The task is to find the pressure that brings the density of CoNi2PdSi8 (Cm) to 5.17 g/cm³. A deviation of up to 0.01 g/cm³ is accepted. We use PBEsol in SIESTA. The calculations can be done at 0, 1.5, 3 and 6 GPa only.

A first run at 6 GPa gives 5.35 g/cm³. The value so far is too high. It is known that pressure raises the density. The next run therefore used 3 GPa and gave 5.26 g/cm³. The last two runs define a straight line. It meets the target near 0.0 GPa. The nearest setting we can use is 0 GPa, which gives 5.17 g/cm³. This is within the tolerance, and the search ends.